## Finding the biaxial strain in the (0001) plane at which Al2AsP (R3m) reaches a target density

The biaxial strain in the (0001) plane is sought at which the density of Al2AsP (R3m) reaches 3.104 g/cm³, within 0.009 g/cm³. This is answered by calculations with GFN1-xTB in tblite. Available settings: -3, -2, -1 and 0 %. No other settings can be run.

The search is started at 0 %. The result is 3.086 g/cm³. -1 % is chosen next. The reason is that the current value is too low and stretching a crystal usually lowers its density. The run at -1 % gives 3.130 g/cm³. The target of 3.104 g/cm³ is bracketed by -1 % and 0 %. These settings are neighbours, so nothing lies between them. Neither result is within the tolerance. 0 % gives the closest value, 3.086 g/cm³. The estimate from a straight line between the two is about -0.4 %.